Using VASP 6.6.1 with r2SCAN+rVV10, we search for the pressure that brings the band gap of CuH4Cl2O2 (Pmna) to 1.320 eV within 0.020 eV. Geometries come from an earlier relaxation with r2SCAN+D3(BJ). The accessible settings are restricted to 0, 2.5, 5 and 7.5 GPa.

The first run, at 7.5 GPa, gives 0.875 eV. Since the first run used an end setting and fell short, the remaining candidates lie on one side only. The next run, at 2.5 GPa, gives 1.139 eV. A linear estimate from the last two runs points to about −0.9 GPa. We run the nearest setting, 0 GPa, and obtain 1.323 eV. This is within tolerance, and the search ends.